The task is to find the strain along [100] under uniaxial stress at which Al5InSb6 (C222) has a band gap of 1.63 eV, to within 0.01 eV. The calculations use HSE06@PBE in GPAW 26.7.0. All structures had been relaxed beforehand with PBEsol. The calculations can be set up for the following settings and no others: 0, +1.2, +2.4 and +3.6 %.

The first run, at 0 %, gives 1.66 eV. The first result, taken at an end of the range, was too high. This leaves only one direction open. Running with +2.4 % gives 1.58 eV. Fitting a straight line to the last two results puts the target near +0.9 %. The run at +1.2 %, the nearest setting, gives 1.63 eV. This falls within the tolerance. The search is complete after three runs.